Search for the biaxial strain in the (001) plane that gives Si2GeC (Pmn2_1) a target volume per atom

The question is at which biaxial strain in the (001) plane the volume per atom of Si2GeC (Pmn2_1) reaches 14.893 Å³, within 0.030 Å³. Calculations with PBEsol in GPAW 26.7.0 answer it. Only the settings -0.75, 0, +0.75 and +1.5 % are available for runs.

Run 1: 0 %. Result: 14.716 Å³. The current value is too low. It is known that stretching a crystal usually gives it more volume. The next setting is chosen on that basis. The run uses +0.75 %. It gives 14.896 Å³. The tolerance is met. The search concludes with two runs in total.